Selecting a crystal from films that contain zinc by its ionisation energy

Which of 8 films that contain zinc has an ionisation energy of 5.864 eV, within 0.080 eV? The ionisation energy is calculated for one candidate at a time with PBE in CP2K 2026.2. Earlier calculations provide the band gap for every candidate, as shown in the following table.

| candidate | crystal structure | film | band gap (eV) |
|---|---|---|---|
| MgZn3O4(10-10) | – | 11 Å, Mg at the surface | 1.237 |
| Mg2Zn3O5(100) | C2/m | 6.8 Å | 1.329 |
| MgZn2O3(010) | Imm2 | 19.6 Å | 1.437 |
| Zn6Se5S(010) | Cm | 12.1 Å | 1.726 |
| ZnCd3Te2Se2(11-20) | P3m1 | 11.1 Å | 1.329 |
| Zn3SO2(100) | Imm2 | 5.2 Å | 1.889 |
| Na2ZnGeO4(010) | C2/m | 4.5 Å | 0.729 |
| ZnBi(001) | Pbca | 4.2 Å | 0.747 |

Previous results for films that contain zinc point to a common trend, in which candidates with a larger band gap mostly have a higher ionisation energy. This trend is used to pick the next candidate. For the first candidate, Mg2Zn3O5(100), the calculation gives 5.242 eV. The last result falls short of the target, so Zn6Se5S(010) is calculated next, with a larger band gap of 1.726 eV. It gives 5.772 eV. From the last two points, a straight line predicts a band gap of roughly 1.795 eV. The nearest remaining crystal is Zn3SO2(100), with 1.889 eV. It yields 6.042 eV. At this point the workflow stops. The rule used to choose candidates, together with the results gathered, places the wanted band gap between 1.726 eV and 1.889 eV. None of the candidates not yet computed has a value in that interval, so no further run is started. The nearest result was that of Zn6Se5S(010), 5.772 eV.